Target: a formation energy of -1.570 eV/atom, within 0.070 eV/atom. Candidates: 16 crystals that contain iron. Method: LDA in Quantum ESPRESSO, one candidate per run.

Below, each candidate appears with its known mean atomic mass.

```
candidate           mean atomic mass (u)
Zr6FeTe2 (P-62m)                      95
MnFe2NiB4 (Pm)                        34
FeCo2NiB4 (Pm)                        34
Fe3Co2Pd2 (R3m)                       71
MnFeCo3Pt3 (Pmmm)                    109
MnFe3 (P-6m2)                         56
CaFe2AsP (I4mm)                       52
FePb (P6/mmm)                        132
FePt (CsCl type)                     125
FeSiGeO6 (P2)                         28
TiFeRhRe (P4mm)                       98
Li2FeNi3O8 (R-3m)                     27
Mn3FePt12 (P4/mmm)                   160
Fe2Ni3 (R-3m)                         58
Fe2Ni2Pd3Ir (Pmmm)                    93
FeSb (NiAs type)                      89
```

Among crystals that contain iron, those with a higher mean atomic mass mostly have a higher formation energy, according to earlier results. The search uses this trend. We start with Fe2Ni3. It gives 0.002 eV/atom. This is too high, so a crystal with a lower mean atomic mass is next: Li2FeNi3O8, with 27 u. It gives -1.547 eV/atom. The tolerance is met. The search is complete after two runs.